A value of the thickness of a film with (110) faces is sought for which TiSiGe (Fdd2) has a density of states near the Fermi level of 0.505 states/eV per atom, within 0.004 states/eV per atom. The density of states near the Fermi level is calculated with PBEsol using the unnamed code. Only the settings 4.2, 6.4, 8.5 and 10.6 Å can be used for runs.

A first calculation is made at 4.2 Å, with the result 0.745 states/eV per atom. The first run was made at an extreme of the available settings, and the value obtained was too high. Only the settings on one side therefore remain, and 8.5 Å is taken next. It gives 0.513 states/eV per atom. The change was in the right direction but too small. A run further on, at 10.6 Å, gives 0.503 states/eV per atom. The tolerance is met, and no further runs are needed. In all, three runs were made.